**Determination of the share of Cd replaced by Hg at which CdO (rock salt) attains a prescribed lattice parameter a**

The task is to find the share of Cd replaced by Hg at which the lattice parameter a of CdO (rock salt) reaches 4.68 Å, within 0.01 Å. This is answered by calculations with LDA in SIESTA. Calculations can be carried out only at the following settings: 0, 25, 50, 75 and 100 %.

A first run is made at 50 %. It gives 4.72 Å. As the value exceeds the target and one point gives no direction, a second calculation is carried out at 75 %. It yields 4.75 Å. Taking the last two runs and assuming a straight line, the target is expected near 17 %. The nearest possible setting is 25 %, and it gives 4.69 Å. This lies within the tolerance of the target value, and no further runs are needed.